**On the thickness of a film with (11-20) faces required for a chosen electron affinity in ZnAlPS (R3m)**

At which thickness of a film with (11-20) faces does the electron affinity of ZnAlPS (R3m) reach 3.082 eV, within 0.030 eV? Calculations with mTASK in VASP are used to find out. All structures had been relaxed with HSE06 before these calculations. The accessible settings are limited to 5.7, 9.6, 13.4 and 17.2 Å.

A first calculation at 9.6 Å yields 3.138 eV. Since the value is too high and one run cannot indicate the direction, 17.2 Å is tried next and gives 2.969 eV. Between 9.6 Å and 17.2 Å the value crosses the target. A run at 13.4 Å, within that interval, gives 3.065 eV. This meets the tolerance. The search is complete.

The runs described above are listed below in the order in which they were made.

\begin{tabular}{lr}
\hline
thickness (Å) & electron affinity (eV) \\
\hline
9.6 & 3.138 \\
17.2 & 2.969 \\
13.4 & 3.065 \\
\hline
\end{tabular}